Control of band gap in AlInAs2 (P-4m2) by biaxial strain in the (001) plane

The objective is a band gap of 0.796 eV for AlInAs2 (P-4m2), to within 0.006 eV, by adjusting the biaxial strain in the (001) plane. Each run is a G0W0@LDA calculation in ABINIT 10.8.3. The crystal structures used here had previously been relaxed with PBE. Only the following settings can be evaluated: -1, 0, +1 and +2 %.

An initial run is made at +1 % and gives 0.749 eV.
The result lies below the target. To establish the direction, a second run is carried out at +2 %, which yields 0.704 eV.
Drawing a straight line through the two most recent results gives an estimate of about 0.0 %. At 0 %, the nearest setting available, the value is 0.793 eV.
This is within the tolerance of the target, and the search ends.